Determination of the share of Ge replaced by Si that yields a target density of states near the Fermi level in TiCo6Ge6 (P6/mmm)

For TiCo6Ge6 (P6/mmm), the share of Ge replaced by Si is sought that yields a density of states near the Fermi level of 0.666 states/eV per atom, with a tolerance of 0.004 states/eV per atom. Answers are obtained from LDA (VWN) calculations carried out with FLEUR. Structural relaxation preceded the present calculations and was carried out with PBEsol. Calculations could be carried out only at 0, 33.3, 50, 83.3 and 100 %.

We begin at 100 %, which gives 0.657 states/eV per atom.

A result that is too low at the outermost setting leaves only one direction open. The subsequent run therefore used 83.3 %, for which the value was 0.676 states/eV per atom.

No available setting meets the target of 0.666 states/eV per atom within the tolerance. The adjacent settings 83.3 % and 100 % bracket it, and the nearer result is that of 100 %, namely 0.657 states/eV per atom. A straight line between the two results would reach the target near 92 %.